At what number of layers is the electron affinity of LiBiBr2Cl2 (Cmmm) 3.59 eV, to within 0.02 eV? We find out with PBE0@PBE calculations in GPAW 26.7.0. The crystal structures come from an earlier relaxation with PBE+D3(BJ). Runs are possible only at 1, 2, 3 and 5 layers.

At 2 layers, the first result is 3.38 eV.

The value is too low. To learn which way it moves, we run at 5 layers as well and obtain 3.58 eV.

This meets the target of 3.59 eV within the tolerance, and the search stops.